### Lattice parameter b of Ta3NbSi4 (Pmmm) as a function of pressure

For Ta3NbSi4 (Pmmm), we look for the pressure that brings the lattice parameter b to 3.652 Å, to within 0.004 Å, using r2SCAN calculations in the unnamed code. Runs can be done only at 0, 5, 10 and 20 GPa, and at no other settings.

Run one is at 10 GPa and comes out at 3.687 Å.

The value so far is too high. Since pressure usually shortens the lattice parameters, the next run uses 20 GPa, which gives 3.654 Å. This result is within tolerance, and the search is done.